At which share of Ga replaced by Al does the bulk modulus of Ga3InSbAs3 (Cm) reach 52.35 GPa, within 0.50 GPa? MACE-MPA-0 calculations in MACE are used to find out. No settings other than 0, 33.3, 66.7 and 100 % can be run.

A first calculation at 100 % returns 62.49 GPa. Since the first run, at the extreme setting, came out too high, the search can only move in one direction. 66.7 % comes next and gives 58.81 GPa. A linear estimate from the last two points gives about 8 %. The closest setting available, 0 %, gives 52.24 GPa. This meets the target within the tolerance, which ends the search.

The runs, in the order in which they were made:

<table>
<tr><th>share replaced (%)</th><th>bulk modulus (GPa)</th></tr>
<tr><td>100</td><td>62.49</td></tr>
<tr><td>66.7</td><td>58.81</td></tr>
<tr><td>0</td><td>52.24</td></tr>
</table>